## Finding the strain along [001] under uniaxial stress that gives TiBrN (Pmmn) a set volume per atom

We want the strain along [001] under uniaxial stress at which the volume per atom of TiBrN (Pmmn) reaches 16.95 Å³, within 0.03 Å³. vdW-DF-C09 calculations in SIESTA answer this. We can run the calculation only at -4.5, -3, -1.5 and 0 %.

The first run, at -3 %, gives 17.16 Å³.
Our current result is too high. Because stretching a crystal usually gives it more volume, we choose -4.5 % next. That run gives 16.95 Å³.
The result is within the tolerance, so no further run is needed.